# Selection of a crystal by shear modulus among crystals that contain nickel

Among 12 crystals that contain nickel, one with a shear modulus of 67 GPa (tolerance 2 GPa) is sought. Each candidate is calculated in turn at the EAM level in LAMMPS.

Values of volume per atom for each candidate, from earlier calculations, are listed below.

\begin{tabular}{lrr}
\hline
candidate & structure & volume per atom (Å³) \\
\hline
Ni6Pt & R-3m & 11.434 \\
NiCu2Ag & I-4m2 & 13.318 \\
AlNiCu2Ag & Pm & 13.994 \\
FeNi3Pt & I4mm & 11.557 \\
AlNiCu2 & P3m1 & 12.605 \\
Ta8CoNi3 & P422 & 15.503 \\
Ni2Cu3Au3 & P2/m & 13.612 \\
Fe2Ni3Pd3 & Pm & 12.741 \\
Ni3Pd & P-3m1 & 12.153 \\
Fe2CoNi5 & Pmmm & 11.123 \\
Fe2Co3Ni2Pt7 & P4mm & 12.787 \\
Co2NiCu & Imm2 & 11.266 \\
\hline
\end{tabular}

The selection uses a trend from earlier results for crystals that contain nickel: where the volume per atom is larger, the shear modulus is mostly lower.

Starting with AlNiCu2, the result is 28 GPa. Below target. Next is Co2NiCu, with a smaller volume per atom (11.266 Å³). Result: 67 GPa. This crystal is the one sought, and the search ends.